We want the uniaxial stress of LuYO3 (P3m1) to come to -0.46 GPa, give or take 0.06 GPa, by changing the strain along [11-20] under uniaxial stress. Each run is a calculation with PBEsol in VASP. Only the following settings are available for runs: -1, -0.5, +0.5 and +1 %.

The run at +0.5 % comes first and gives 0.38 GPa. Here more stretching needs more tensile stress. With the value so far too high, that places the next run at -0.5 %, and the result there is -0.34 GPa.

Still short of the target, we go on in the same direction to -1 %, which yields -0.66 GPa. The available settings -1 % and -0.5 % are neighbours, and the target of -0.46 GPa lies between their results, yet neither result is within the tolerance. The closest of the two is -0.5 %, with -0.34 GPa. A straight line between the two results reaches the target at about -0.69 %.